**Finding the biaxial strain in the (0001) plane at which Si5Ge (P3m1) reaches the wanted volume per atom**

The question here is at which biaxial strain in the (0001) plane the volume per atom of Si5Ge (P3m1) reaches 20.7 Å³, within 0.1 Å³. I answered it with Tersoff calculations in LAMMPS. Keep in mind that we can run it at -2, -1, 0, +1 and +2 %, and at no other setting.

At 0 %, the first calculation gave 20.4 Å³. The value so far is too low. Since stretching a crystal usually gives it more volume, the next setting belongs on the side that corrects this, so I tried +2 %, which gives 21.1 Å³.

Drawing a straight line through the last two results puts the target at roughly +0.9 %. The closest setting I could use was +1 %, and it gave 20.7 Å³. This result is close enough to 20.7 Å³, so no further runs are needed. The search took three runs in total.